Which of 15 crystals that contain tellurium has a mean nearest-neighbour distance of 2.743 Å within 0.040 Å? Candidates calculated in turn with MACE-MPA-0 using MACE 0.3.16.

Mean atomic mass is available for every candidate:

| candidate | structure | mean atomic mass (u) |
|---|---|---|
| FeTeS | P2_1/c | 71.83 |
| SnPb2TeSe2 | Immm | 136.44 |
| Gd2TeO2 | I4/mmm | 94.82 |
| In2GeTe2S2 | Imm2 | 88.80 |
| Hg6TeSe2S3 | P3m1 | 132.11 |
| Bi4TeSeO4 | C2/m | 110.65 |
| Ge4SnTe2Se3 | I4mm | 90.13 |
| CdPbTe2O6 | Pm | 67.08 |
| ZrTe | WC type | 109.41 |
| MoTeO6 | P4mm | 39.94 |
| Ni2CuTe4 | spinel | 98.76 |
| Zn6Te5S | C2 | 88.53 |
| GaAgTe2 | P3m1 | 108.20 |
| BeTe | wurtzite | 68.31 |
| Hf4TeS7 | R3m | 88.83 |

Earlier results for crystals that contain tellurium show that a higher mean atomic mass mostly goes with a larger mean nearest-neighbour distance. This guides the choice of candidates here.

Began with ZrTe, which gives 2.899 Å.

Above target. The next candidate, Ni2CuTe4, has a lower mean atomic mass of 98.76 u and returns 2.572 Å.

Linear estimate: mean atomic mass about 104.33 u. Closest remaining candidate GaAgTe2 (108.20 u): 2.780 Å.

This is the crystal sought. Search closed.